Here the question is which crystal among 14 crystals that contain aluminium reaches a maximum zone-centre phonon frequency without LO shift of 586.0 cm⁻¹, within 20.0 cm⁻¹. We calculate the maximum zone-centre phonon frequency without LO shift candidate by candidate with SevenNet-0 in SevenNet 0.13.0. For every candidate the mean nearest-neighbour distance is known from earlier calculations, and the table below summarises these values.

```
candidate	structure	mean nearest-neighbour distance (Å)
Ti2NbAlC2	P3m1	2.260
Ba3Al2SnO8	Cm	2.055
ZrHfAl4C5	R3m	2.092
Al5Ni3CuRu	P4mm	2.522
AlC2N	P222_1	1.683
Mn2ZnAl4Ni	Pmmm	2.604
Ta3AlRu8	R3m	2.672
AlInAsP	Pm	2.457
ZrAl8Co4	I4/mmm	2.522
Al4In4P7N	Cm	2.325
GaAlN2	R-3m	2.055
LaYAl2O6	R32	2.004
Y2Al8Co	P4/mmm	2.743
Al2TeS2	I4_1md	2.337
```

Among crystals that contain aluminium, earlier results show that the maximum zone-centre phonon frequency without LO shift is mostly lower when the mean nearest-neighbour distance is larger, which gives us a sensible order in which to test the candidates.

1. As a first candidate we take ZrHfAl4C5, which gives 780.6 cm⁻¹.
2. The result lies above the target. Following the rule of thumb, we pick a crystal whose mean nearest-neighbour distance is larger, namely Al2TeS2 (2.337 Å), and obtain 429.8 cm⁻¹.
3. From the last two results, a linear estimate gives a mean nearest-neighbour distance of roughly 2.228 Å. Among the candidates left, Ti2NbAlC2 is nearest with 2.260 Å. The result is 646.4 cm⁻¹.
4. A straight line through the last two results puts the target at a mean nearest-neighbour distance of about 2.281 Å. Nearest remaining: Al4In4P7N (2.325 Å), which gives 499.9 cm⁻¹.

We were looking for a crystal that meets the target of 586.0 cm⁻¹, and four runs have not produced one. Following the rule that guided the search and taking the results so far into account, such a crystal would need a mean nearest-neighbour distance somewhere between 2.260 Å and 2.325 Å. None of the candidates still untried lies in that range, so the search closes here, with the 646.4 cm⁻¹ of Ti2NbAlC2 as the closest result.